At which biaxial strain in the (100) plane does the strain normal to the plane of AuPdSn8 (C222) reach 1.39 %, within 0.30 %? Calculations with PET-OMAD-S in UPET 0.3.1 answer this. No settings other than -3, -1.5, +1.5 and +3 % are available for runs.

The first run, at +3 %, gives −2.84 %. The current value is too low. It is known that a crystal that is stretched in a plane usually gets thinner across it. The next setting is therefore +1.5 %, giving −1.44 %. A linear estimate through the last two results gives about −1.5 %. Nearest available is −1.5 %: 1.49 %. This is within the tolerance. The search is complete after three runs.